Here, PET-MAD-S 1.6+D3(BJ) calculations in UPET locate the pressure that gives ScInN2 (R-3m) a lattice parameter a of 3.223 Å to within 0.001 Å. Only the settings 0, 2, 4 and 6 GPa are available for this search.

The first run, at 0 GPa, gives 3.233 Å.
The value so far is too high. Since pressure usually shortens the lattice parameters, the search moves to 2 GPa, which gives 3.223 Å.
With this result inside the tolerance, the search concludes after two runs.